Which of 11 crystals that contain iridium has a density of states near the Fermi level of 1.166 states/eV per atom, within 0.030 states/eV per atom? To answer this, the density of states near the Fermi level was calculated for one candidate at a time with revTPSS in VASP 6.6.1. All crystal structures were relaxed beforehand with r2SCAN.

For each candidate, the known mean atomic mass is given in the following table.

| candidate | structure | mean atomic mass (u) |
|---|---|---|
| CoCuAgIr | P3m1 | 106 |
| Al5Ni3CuIr | P4mm | 57 |
| CuIr | R-3m | 128 |
| NiPt2IrSi4 | Pm | 94 |
| CoIrSi | P6_3/mmc | 93 |
| Al6CuIr | P-6m2 | 52 |
| CoNiCuIr | P3m1 | 93 |
| Al3Cu3Ir2 | P3m1 | 82 |
| YIr2Si2 | P4/nmm | 106 |
| IrRu3 | Pmm2 | 124 |
| AlCoCuIr | P3m1 | 85 |

For crystals that contain iridium, earlier results indicate that the density of states near the Fermi level is mostly higher where the mean atomic mass is higher. This relation was used to choose candidates. For Al5Ni3CuIr, the first candidate, the result is 0.309 states/eV per atom. Since the value is below the target, the next choice is IrRu3, whose mean atomic mass is higher at 124 u. The result is 0.813 states/eV per atom. Below target. Next is CuIr, chosen for its higher mean atomic mass (128 u), with the result 1.168 states/eV per atom. Hence this crystal is the one being looked for, and no further candidates need to be examined.